Calculations with CHGNet 0.3.0 in the chgnet package are used to find which of 12 crystals of space group P3m1 reaches a maximum zone-centre phonon frequency without LO shift of 672.5 cm⁻¹, within 30.0 cm⁻¹. We go through the candidates one by one. Before we begin, it helps to see what is known. Earlier calculations give the following volumes per atom for the candidates.

| candidate | volume per atom (Å³) |
|---|---|
| AlGa2P3 | 20.9 |
| MgZn2O3 | 12.4 |
| MgZn4CdO6 | 13.1 |
| Ga2AsP | 22.1 |
| MgGeO2 | 14.9 |
| CsInWMoO8 | 22.0 |
| ZrHfSiO6 | 10.2 |
| MgCoO2 | 12.3 |
| AlBN2 | 8.2 |
| Mg2Co3HgO6 | 10.9 |
| AlGaSbAs | 26.3 |
| ZnCdTe2 | 32.7 |

Among crystals of space group P3m1, a larger volume per atom has mostly gone with a lower maximum zone-centre phonon frequency without LO shift in earlier results. This helps us decide which candidate to try.

1. We begin with MgGeO2. Its maximum zone-centre phonon frequency without LO shift comes out as 562.9 cm⁻¹.
2. We are below the target, so the next crystal should have a smaller volume per atom. MgCoO2 fits, with 12.3 Å³, and gives 440.9 cm⁻¹.
3. The rule of thumb fails for MgCoO2. Its result lies further from the target, so the volume per atom does not tell the whole story. We go on. We are below the target, so the next crystal should have a smaller volume per atom. AlBN2 fits, with 8.2 Å³, and gives 964.0 cm⁻¹.
4. Following the straight line through the last two results leads to a volume per atom near 10.5 Å³. The best match left is ZrHfSiO6, at 10.2 Å³. Its value is 651.7 cm⁻¹.

We are now within the tolerance, so this is the crystal the search was meant to find.